We run VASP 6.6.1 with PBE at several values of the pressure until the volume per atom of KFe2S6 (Fd-3m) lies within 0.10 Å³ of 20.77 Å³. The setup permits runs at 0, 2, 4 and 8 GPa. No intermediate or further settings enter the calculation.

We begin with a run at 4 GPa. It gives 19.04 Å³.

So far the value is too low. We know that pressure lowers the volume per atom. The next run therefore uses 2 GPa and returns 19.82 Å³.

The last two runs define a line that meets the target at roughly -0.4 GPa. We take the nearest setting, 0 GPa, and get 20.74 Å³.

That meets the tolerance, so no further run is needed.